Reaching a set work function in TaSi2 (P6_222) by changing the thickness of a film with (0001) faces

For TaSi2 (P6_222), which thickness of a film with (0001) faces brings the work function to 4.348 eV, within 0.008 eV? We calculate it with PBE, using VASP 6.6.1. Only 4.4, 6.6, 8.8 and 11 Å are possible settings for a run here.

The first calculation is at 11 Å, and it gives 4.195 eV. The first run used a setting at the end of the range. Its result was too low. Only settings on one side remain. The next run uses 8.8 Å. It gives 4.198 eV.

We moved toward the target but not far enough. The next run, at 6.6 Å, gives 4.200 eV. Right direction, too short a step. At 4.4 Å, further on, we get 4.347 eV. That is inside the tolerance. No further runs are needed.